For ZrPtS4 (P2/m), we want the biaxial strain in the (100) plane that gives a density of 5.701 g/cm³ within 0.009 g/cm³. Calculations with rev-vdW-DF2 in VASP settle this. Keep in mind that runs can be done only at -1, 0, +1 and +2 %.

Starting at +1 %, we get 5.580 g/cm³. Our value is too low. It is known that stretching a crystal usually lowers its density. Following that, we try 0 % and obtain 5.642 g/cm³.

From the last two runs, a linear estimate places the target at about -1.0 %. At -1 %, the nearest available setting, we obtain 5.707 g/cm³. That is close enough to the target of 5.701 g/cm³, and the search stops.